## The biaxial strain in the (0001) plane at which Al2O3 (R-3c) reaches a target maximum zone-centre phonon frequency without LO shift

We look for the biaxial strain in the (0001) plane that brings the maximum zone-centre phonon frequency without LO shift of Al2O3 (R-3c) to 918 cm⁻¹ within 1 cm⁻¹, using rigid-ion Morse in LAMMPS 22 Jul 2025. The set of possible settings consists of -0.75, 0, +0.75 and +1.5 % and nothing in between.

At 0 %, the first calculation yields 926 cm⁻¹. The result lies above the target. To find the direction, we run at +1.5 %, which yields 910 cm⁻¹.

Through the last two results, a straight line hits the target near +0.75 %. At +0.75 %, the nearest setting we can use, we get 918 cm⁻¹. This matches the target 918 cm⁻¹ within the tolerance, so no further run is needed. The search uses three runs.